We screened 10 crystals of three elements for a volume per atom of 10.87 Å³, within 0.60 Å³, by calculating one candidate at a time with CHGNet 0.3.0 in the chgnet package. Each candidate is listed below together with its known mean atomic mass.

| candidate | mean atomic mass (u) |
|---|---|
| Sn2TeS (P4/mmm) | 99 |
| Ga4BiAs3 (Pmm2) | 89 |
| PbTiO3 (I4/mcm) | 61 |
| NbO2F (P4/mmm) | 36 |
| TiV3O8 (P2/m) | 27 |
| Cs2SnF6 (P-3m1) | 55 |
| ScBiO3 (Pnma) | 60 |
| MnCoSi (Pnma) | 47 |
| Al3GaO6 (R3) | 25 |
| ZrTi2N3 (C2/m) | 38 |

Earlier results for crystals of three elements showed that those with a higher mean atomic mass mostly had a larger volume per atom. This trend guided the choice of candidates.

First, 15.87 Å³ was obtained for NbO2F. Since the value exceeded the target, the next candidate was chosen with a lower mean atomic mass. The calculation for Al3GaO6 (25 u) yielded 9.03 Å³. From a straight line through the two latest results, the target was expected near a mean atomic mass of 28 u. We therefore calculated TiV3O8, with 27 u, and obtained 10.41 Å³. The result met the target of 10.87 Å³ within the tolerance, and this crystal was taken as the one sought.